The goal is a crystal with a Young's modulus of 298.99 GPa, within 7.00 GPa, from among 10 crystals that contain indium. Each candidate is computed separately using PET-MAD-S 1.6 in UPET.

Earlier calculations give the formation energy for every candidate. The values are as follows.

| candidate | structure | formation energy (eV/atom) |
|---|---|---|
| Al2InB3N6 | P31m | -0.72 |
| In8AsN7 | Cm | -0.06 |
| In8Sb3P5 | Pm | -0.27 |
| In4As2PN | P-42m | -0.20 |
| In3AgSb2Te2 | P-4m2 | -0.30 |
| Ga2InB3P3N3 | P31m | -0.44 |
| Ga3In3AsP5 | P3m1 | -0.40 |
| InPd2 | P6_3/mmc | -0.55 |
| YSc3InN5 | Cm | -1.70 |
| In4SbAs2P | P-42m | -0.31 |

In earlier results for crystals that contain indium, the formation energy and the Young's modulus mostly move in opposite directions: a higher formation energy comes with a lower Young's modulus. The search uses this. The calculation for In4As2PN, the first candidate, yields 76.46 GPa. The value lies below the target. Next comes YSc3InN5, which has a lower formation energy, namely -1.70 eV/atom, and gives 303.38 GPa. The result matches the target of 298.99 GPa within the tolerance. This crystal is the one looked for.